We look for the pressure that brings the shortest interatomic distance of ZnO (wurtzite) to 1.969 Å, within 0.002 Å, using PBE calculations in the unnamed plane-wave code. Only the settings -2, -1, 0, 0.3, 0.7, 1.5, 3, 5, 7.5 and 10 GPa are available for calculation.

Starting at 0 GPa, we get 1.999 Å. So far the result is too high, and physics points the way: pressure usually brings the atoms closer together. The search therefore tries 1.5 GPa and obtains 1.991 Å.

A linear estimate from the last two results points to about 5.62 GPa. We run the closest setting, 5 GPa, and get 1.975 Å. A straight line through the last two runs reaches the target at about 6.31 GPa. The nearest available setting is 7.5 GPa, and it gives 1.965 Å. The search ends without a match. Settings 5 GPa and 7.5 GPa sit next to each other and their results enclose the target of 1.969 Å, but each falls outside the tolerance. The best available is 7.5 GPa, giving 1.965 Å. Interpolating linearly between the two puts the target at roughly 6.50 GPa.